At what pressure does the volume per atom of ZrMoS4 (Cmmm) come to 19.995 Å³, within 0.030 Å³? Calculations with PET-OMAD-S in UPET answer this. The runs are restricted to 0, 1, 2 and 3 GPa.

Initially, at 3 GPa, the value is 19.628 Å³. The result is too low, and because pressure lowers the volume per atom, the correction points toward 2 GPa. The run there gives 19.804 Å³.

A straight line through the last two runs reaches the target at about 0.9 GPa, and the nearest available setting, 1 GPa, gives 19.990 Å³. The target of 19.995 Å³ is thus met within the tolerance.